## Finding a target band gap among crystals that contain lithium

Goal: a band gap of 2.50 eV, to within 0.10 eV. The candidates are 15 crystals that contain lithium. revTPSS calculations in VASP are run for one at a time. Before these calculations, the crystal structures had been relaxed with another method, PBEsol. For every candidate, the mean atomic mass is known in advance:

| candidate | structure | mean atomic mass (u) |
|---|---|---|
| Li2BiAsO6 | R3 | 39.38 |
| Li2BiPO6 | R3 | 34.98 |
| Li2TaNbO6 | R-3 | 38.37 |
| CaLiAlHg | F-43m | 68.65 |
| LiInSe2 | R-3m | 69.93 |
| Li2AgSn2 | I4_1/amd | 71.83 |
| Li2NbSbO6 | R3 | 32.45 |
| Li4ZnGaAg2 | R3m | 47.33 |
| LiGa2Pd | Heusler | 63.20 |
| LiNbNCl | P-6m2 | 37.33 |
| Li2BiSbO6 | R3 | 44.06 |
| NaLi7O4 | Cm | 11.30 |
| KLiTaNbO6 | R3 | 41.59 |
| Li2TaVO6 | R3 | 34.18 |
| Li6Br3N | Fm-3m | 29.54 |

Among crystals that contain lithium, a higher mean atomic mass mostly goes with a smaller band gap. Earlier results show this. We use it to pick the next candidate. Candidate one is Li2NbSbO6. Its calculated band gap is 2.95 eV. Too high. We move to a higher mean atomic mass and pick LiNbNCl (37.33 u). The result is 0.00 eV. Draw a straight line through the last two results. It reaches the target near a mean atomic mass of 33.19 u. The closest remaining candidate is Li2TaVO6 (34.18 u), which gives 2.51 eV. Close enough. This is the crystal with a result near 2.50 eV, and no more candidates are needed.